Searching films that contain magnesium for a target electron affinity

Here the task is to find, among 10 films that contain magnesium, a crystal with an electron affinity of 3.62 eV, within 0.06 eV. The electron affinity is calculated in VASP 6.6.1 with revTPSS, candidate by candidate. The crystal structures had been relaxed beforehand with r2SCAN.

Earlier calculations give the band gap of each candidate, as listed below.

| candidate | crystal structure | film | band gap (eV) |
|---|---|---|---|
| MgTe2(110) | Pa-3 | 5.0 Å | 1.21 |
| MgHgTe2(11-20) | R3m | 6.9 Å | 1.44 |
| MgSe(11-20) | wurtzite | 8.4 Å | 3.21 |
| MgCd2Te2Se(11-20) | P3m1 | 8.9 Å | 1.95 |
| MgSiO3(0001) | R-3 | 13.7 Å | 4.10 |
| MgScGaO4(11-20) | R3m | 4.9 Å | 3.18 |
| Mg3SnPb2Se6(010) | C2/m | 18.5 Å | 0.49 |
| MgTi2O5(001) | Cmcm | 15.0 Å | 2.41 |
| SrMgSe2(110) | P4/mmm | 14.8 Å | 1.26 |
| Mg4Se3S(11-20) | P-6m2 | 11.1 Å | 2.55 |

The choice of candidates rests on earlier results for films that contain magnesium: in these, a larger band gap usually comes with a smaller electron affinity. The search starts with MgHgTe2(11-20), which gives 3.86 eV. The value exceeds the target, so the search moves to a larger band gap, taking MgCd2Te2Se(11-20) (1.95 eV). Its result is 3.63 eV. This crystal meets the target, and the search ends after two runs.